**Among crystals of space group I-42d that contain arsenic: finding a crystal with a given elastic constant C12**

The task was to find a crystal with an elastic constant C12 of 44.99 GPa, within 1.00 GPa, among 12 crystals of space group I-42d that contain arsenic. Calculations used PET-MAD-S 1.6 in UPET 0.3.1, one crystal after another. The table shows the formation energy of the candidates, as found in earlier calculations.

```
candidate  formation energy (eV/atom)
BeGeAs2                       −0.2358
CdGeAs2                       −0.1466
ZnSnAs2                       −0.2605
CdSiAs2                       −0.1992
SiPbAs2                        0.0075
ZnGeAs2                       −0.2269
CuAsN2                         0.3664
In2AsP                        −0.3777
CdPbAs2                       −0.0551
BSi2As                        −0.0950
SiSnAs2                        0.1236
CdSnAs2                       −0.1952
```

Earlier results for crystals of space group I-42d that contain arsenic showed a pattern. Those with a higher formation energy mostly had a higher elastic constant C12. This guided the choice.

The first candidate was SiPbAs2. Its elastic constant C12 came out as 58.40 GPa. This was too high. We picked BSi2As, with a lower formation energy of −0.0950 eV/atom. The result was 65.89 GPa. Against the rule of thumb, BSi2As took us further from the target. Clearly formation energy was not the only factor. The search continued. As the result exceeds the target, the next candidate should have a lower formation energy. ZnSnAs2, with −0.2605 eV/atom, yields 42.12 GPa. Fitting a straight line to the last two results gave a formation energy of about −0.2405 eV/atom. The next run was on BeGeAs2, with −0.2358 eV/atom. The value was 45.31 GPa. The crystal matched the target. We stopped here.